Tuning the minimum direct gap of Si (diamond) through the biaxial strain in the (001) plane

For Si (diamond), the biaxial strain in the (001) plane is to be found at which the minimum direct gap comes to 3.846 eV, with a tolerance of 0.010 eV. The runs are done with PBE0@PBE in GPAW. All structures had been relaxed beforehand, with PBEsol. Runs may be carried out at -2.4, -1.6, -0.8 and 0 %, and at no other settings.

A starting run at 0 % yields 3.913 eV.

Too high a value was returned by the first run, made at an extreme setting. This left settings on a single side, of which −1.6 % was taken next. It gave 3.817 eV.

The last two runs are joined by a straight line, which meets the target at about −1.12 %. The nearest setting, −0.8 %, gives 3.865 eV.

A setting that meets the tolerance was not found. The results at −1.6 % and −0.8 %, which are neighbours among the available settings, lie on either side of 3.846 eV, and the one at −0.8 % is closest, with 3.865 eV. By linear interpolation, 3.846 eV would be reached at about −1.12 %.